# Searching crystals that contain copper for a chosen formation energy

We had 11 crystals that contain copper and wanted one with a formation energy of −1.149 eV/atom, give or take 0.040 eV/atom. Each candidate took its own PBE calculation in GPAW, one after the other.

For every candidate the mean atomic mass was on hand from the start, listed in the table below.

| candidate | mean atomic mass (u) |
|---|---|
| CuAg5Sn2 (Pmm2) | 105 |
| CuRh2S4 (spinel) | 57 |
| Al8CoCuRh2 (Cmmm) | 45 |
| CdCu2PbTe4 (I-42m) | 120 |
| MgCu2 (I4/mmm) | 50 |
| NaLi2CuMoSe4 (P-42m) | 57 |
| Al2CdCu (P-3m1) | 57 |
| LiCuCl2 (P3m1) | 35 |
| GaCu2Ag (F-43m) | 76 |
| CuPdSn8 (C222) | 112 |
| SrCaCu2S4 (P4/mmm) | 48 |

For crystals that contain copper, earlier results suggested that when the mean atomic mass was higher, the formation energy was mostly higher too. That steered the choice. The search began with SrCaCu2S4, at −1.034 eV/atom. The value was too high. Next came LiCuCl2, a crystal with a lower mean atomic mass (35 u), and it gave −1.146 eV/atom. This was the crystal we wanted, so we stopped there.